**Finding the biaxial strain in the (110) plane that gives Al2GaAs3 (I-4m2) a chosen density**

For Al2GaAs3 (I-4m2) we are looking for the biaxial strain in the (110) plane that gives a density of 4.270 g/cm³, with a tolerance of 0.006 g/cm³. The calculations use LDA in GPAW 26.7.0. The list of possible settings is short: 0, +1, +2 and +3 %. Nothing outside that list can be run.

Starting at 0 %, we get 4.312 g/cm³. The result is too high. It helps to recall that stretching a crystal usually lowers its density. Following that, we try +2 %, which gives 4.230 g/cm³. A straight line through the last two runs reaches the target at about +1.0 %. The nearest setting we can use is +1 %, and it gives 4.269 g/cm³. That falls within the tolerance, so we are done.